A longitudinal speed of sound of 3.0 km/s, within 0.1 km/s, is sought among 11 crystals that contain gallium. The longitudinal speed of sound of each candidate is obtained separately from an LDA calculation in CP2K.

The table below lists the mean nearest-neighbour distance for each candidate, taken from earlier calculations.

| candidate | mean nearest-neighbour distance (Å) |
|---|---|
| AlGa2As2P (P3m1) | 2.3903 |
| GaB2P3 (Imm2) | 2.0132 |
| Ga2AsP (P-4m2) | 2.3723 |
| GaInBi2 (P-4m2) | 2.7636 |
| ZnGa2SiAs4 (I-42m) | 2.3833 |
| GaCo (CsCl type) | 2.4408 |
| GaInSe3 (R32) | 2.5981 |
| GaAlAs2 (R3m) | 2.4486 |
| GaN (zinc blende) | 1.9391 |
| Al3GaBiAs3 (R3m) | 2.4676 |
| GaIn2SbP2 (P3m1) | 2.4800 |

Among crystals that contain gallium, a larger mean nearest-neighbour distance has generally gone together with a lower longitudinal speed of sound in earlier results, which helps to decide which candidate to try.

The crystal ZnGa2SiAs4 comes first, and its longitudinal speed of sound turns out to be 5.2 km/s. To bring the result down, a crystal with a larger mean nearest-neighbour distance is needed, and GaInBi2, with a mean nearest-neighbour distance of 2.7636 Å, gives 3.0 km/s. This meets the target of 3.0 km/s within the tolerance, so this crystal is the match, after two runs.